We ask at which biaxial strain in the (100) plane the strain normal to the plane of CoNiSiGe (P4mm) reaches 2.38 % within 0.50 %, and answer this with PET-OMat-S calculations in UPET 0.3.1. We compute this quantity only at -3, -1.5, +1.5 and +3 %.

The search begins at -3 %, which yields 4.82 %.

With the current value too high, we turn to -1.5 %, because a crystal that is stretched in a plane usually gets thinner across it. This run yields 2.53 %. This result lies within the tolerance, and the search ends.